Finding the biaxial strain in the (111) plane at which SrZrO3 (cubic perovskite) reaches a target volume per atom

This section seeks the biaxial strain in the (111) plane that brings the volume per atom of SrZrO3 (cubic perovskite) to 14.44 Å³, within 0.03 Å³. The calculations are done with PBEsol in VASP. Within this work, runs are possible at 0, +1, +2 and +3 % and at no other settings.

A first run is made at 0 % and gives 14.11 Å³.
It is known that stretching a crystal usually gives it more volume. With the present value too low, the next run therefore uses +2 %, which yields 14.44 Å³.
Here the tolerance is met, and the search stops after two runs in total.